We look for the pressure that gives LiAlO2 (R-3m) a lattice parameter a of 2.770 Å, to within 0.003 Å. Each run is a PBE calculation in VASP 6.6.1. For this search, the available settings are 0, 3, 6 and 12 GPa. Values in between cannot be calculated.

We start at 6 GPa. The result is 2.796 Å. Here the result is too high. It is known that pressure usually shortens the lattice parameters. Following this, we try 12 GPa. It yields 2.771 Å. The result matches 2.770 Å within the tolerance. We stop here.